**Picking out one of the crystals that contain rubidium by its band gap**

Here we search 14 crystals that contain rubidium for one whose band gap comes to 4.34 eV within 0.30 eV. Calculations with mBJ in VASP are run for one candidate at a time. Keep in mind that a different method, PBEsol, was used to relax the crystal structures before these calculations were done.

For each candidate we already know the mean atomic mass, as the following table shows.

```
candidate               mean atomic mass (u)
CsRbPb2I6 (P4/mmm)                    139.42
Rb2NaBiF6 (P4/mmm)                     51.69
Rb4SrMgZn2F12 (I4/mmm)                 40.63
Rb2MgZnF6 (P4/mmm)                     37.46
Rb2O (antifluorite)                    62.31
Rb2HgSnTe4 (I-42m)                    125.08
RbNaSeO4 (P-3m1)                       35.92
CsRbPtI6 (F-43m)                      130.54
Rb2MgZnH6 (Fm-3m)                      26.67
Rb3KHg2O4 (Amm2)                       76.07
Rb2PtC2 (P-3m1)                        78.01
Rb2SrZnF6 (P4/mmm)                     43.79
RbYS2 (R-3m)                           59.62
Rb2SiF6 (Fm-3m)                        34.78
```

Our choice was guided by earlier results for crystals that contain rubidium, which show that those with a higher mean atomic mass mostly have a smaller band gap.

The first candidate is CsRbPtI6, and its band gap comes out as 0.89 eV. That is too low. The next candidate should have a lower mean atomic mass, so we choose Rb2PtC2, with 78.01 u, and obtain 1.59 eV. Since we are below the target, we look for a lower mean atomic mass. For Rb4SrMgZn2F12 it is 40.63 u, and the result is 7.60 eV. Drawing a straight line through the last two results, we expect the target near a mean atomic mass of 60.91 u. The closest remaining candidate is RbYS2 (59.62 u), which yields 3.35 eV. The last two results define a straight line, which meets the target at a mean atomic mass of about 55.20 u. Of the remaining candidates, Rb2NaBiF6 with 51.69 u is nearest to this, and it gives 4.63 eV. This crystal fulfils the target of 4.34 eV. It is the one we were looking for, found after five runs.